Matching a target work function within films that contain silicon

This search covers 12 films that contain silicon. The target work function is 3.96 eV, within 0.04 eV. Candidates are calculated one after the other with PBEsol in the unnamed code.

Table: mean nearest-neighbour distance for each candidate, from earlier calculations.

```
candidate        crystal structure                     film  mean nearest-neighbour distance (Å)
CoPtSi2(100)                Pmn2_1                    8.6 Å                                2.271
TiTaSi2Ge2(100)                 C2                   10.6 Å                                2.558
NbSi2(11-20)                P6_422                    8.7 Å                                2.544
Si2C(001)                    Fd-3m                    8.1 Å                                2.000
SiC(11-20)                    R-3m                   10.8 Å                                1.696
Ti2MoSi6(001)                 C222                   19.4 Å                                2.537
Hf2TaSi2(100)               P4/mbm                   13.6 Å                                2.564
Ni3IrSi4(001)                    –   9 Å, Ir at the surface                                2.333
Si5Ge4C(11-20)                 R3m                    7.5 Å                                2.227
Ti2TaSi3(010)                    –  12 Å, Ta at the surface                                2.623
CoSi2(110)                fluorite                    7.5 Å                                2.286
WSi2(11-20)                 P6_222                    5.3 Å                                2.518
```

The choice uses a trend seen before in films that contain silicon. Crystals of this kind with a larger mean nearest-neighbour distance mostly have a smaller work function.

The first candidate, TiTaSi2Ge2(100), gives 4.36 eV.

The result is too high. Next is a crystal with a larger mean nearest-neighbour distance: Ti2TaSi3(010), with 2.623 Å. It gives 3.97 eV.

The result is within the tolerance. This crystal is the answer. The search took two runs.